Reaching a chosen density in Si2N2O (Cmc2_1) by adjusting share of Si replaced by Ge

For Si2N2O (Cmc2_1), we search for the share of Si replaced by Ge that yields a density of 3.785 g/cm³, allowing a deviation of 0.090 g/cm³. Each trial is a calculation with PBEsol in SIESTA. For this question we are restricted to runs at 0, 25, 50, 75 and 100 %.

Starting at 25 %, we obtain 3.312 g/cm³. So far the value is below the target. To learn which way to go, we make a second run at 50 %, and it returns 3.769 g/cm³. This lies within the tolerance of the target, so the search ends here.